The thickness of a film with (001) faces at which the mean nearest-neighbour distance of WMo2 (I4/mmm) reaches 2.6759 Å, within 0.0020 Å, is determined from PET-OMAD-S calculations performed with UPET. Only the settings 4.7, 9.4, 14.1 and 18.8 Å were accessible to the calculations.

An initial run at 14.1 Å yields 2.6673 Å. A value below the target is obtained, so a second point is required to establish the trend. At 9.4 Å, 2.6382 Å results. Since the previous step increased the deviation, a run on the opposite side, at 18.8 Å, is performed and gives 2.6758 Å. The tolerance is therefore satisfied, and the search was completed after three runs.